The biaxial strain in the (100) plane needed for a chosen strain normal to the plane in Mo4Te3SeS4 (Cm)

Target: a strain normal to the plane of 0.521 % for Mo4Te3SeS4 (Cm), with a tolerance of 0.100 %. We vary the biaxial strain in the (100) plane and calculate each case with SevenNet-l3i5+D3(BJ) in SevenNet. The settings we can actually compute are -1.6, -0.8, +0.8 and +1.6 %, and no others.

Run one, at +1.6 %: -1.029 %.
So far the result is too low. The physics helps here: a crystal that is stretched in a plane usually gets thinner across it. Following that, we run +0.8 % and obtain -0.502 %.
A linear estimate through the last two runs points to about -0.75 %. We run the nearest setting, -0.8 %, and obtain 0.493 %.
That is inside the tolerance. No further runs are needed.